Target: a mean nearest-neighbour distance of 1.9540 Å for Li7Mn4CoO12 (C2), within 0.0009 Å. Setting varied: biaxial strain in the (001) plane. Method: PBEsol in VASP. For this question, the choice is limited to -1, 0, +1 and +2 %, since those are the only settings at which runs are possible.

A first calculation at 0 % returns 1.9415 Å.

The current value is too low, and stretching a crystal usually moves its atoms apart. This points to +2 % as the next setting. The run gives 1.9540 Å.

This is acceptably close to the target of 1.9540 Å, so the search is complete.